To find the pressure for which the minimum direct gap of HfTiO4 (I-4m2) equals 4.14 eV within 0.01 eV, we run a series of HSE06 calculations in VASP 6.6.1. The crystal structures had been relaxed beforehand with PBE. Runs can be carried out at 0, 5, 10 and 15 GPa but not in between or beyond these settings.

The search begins at 15 GPa, with a result of 4.17 eV.
With the first run already at an end of the range and its value too high, there was just one direction left to go. Moving that way to 5 GPa gave 4.06 eV.
A straight line through the last two runs reaches the target at about 12.3 GPa. The nearest available setting is 10 GPa, which gives 4.12 eV.
The target of 4.14 eV falls in the gap between two neighbouring settings, 10 GPa and 15 GPa. Since neither result is within the tolerance, there is no setting to report. The best available is 10 GPa, which gives 4.12 eV, and a linear estimate between the two places the target at about 12.0 GPa.